### Density of states near the Fermi level of HfB2 (P6/mmm) as a function of thickness of a film with (10-11) faces, and where it meets the target

The question here is at which thickness of a film with (10-11) faces the density of states near the Fermi level of HfB2 (P6/mmm) reaches 0.17 states/eV per atom, within 0.01 states/eV per atom. I answered it with r2SCAN+SOC calculations in the unnamed plane-wave code. These values were computed on structures that had already been relaxed with r2SCAN. Keep in mind that we can run it at 6.4, 10.6, 14.9 and 19.2 Å, and at no other setting.

I started at 10.6 Å, which gave 0.23 states/eV per atom. That is too high, and from one run alone it isn't clear which way to go, so the second run was at 19.2 Å. It gave 0.15 states/eV per atom.

The results at 10.6 Å and 19.2 Å bracket the target, so the next run was at 14.9 Å. It gave 0.17 states/eV per atom. This result is close enough to 0.17 states/eV per atom, so no further runs are needed. The search took three runs in total.

The runs described so far are listed below in the order they were made.

| thickness (Å) | DOS within 0.2 eV of the Fermi level (states/eV per atom) |
|---|---|
| 10.6 | 0.23 |
| 19.2 | 0.15 |
| 14.9 | 0.17 |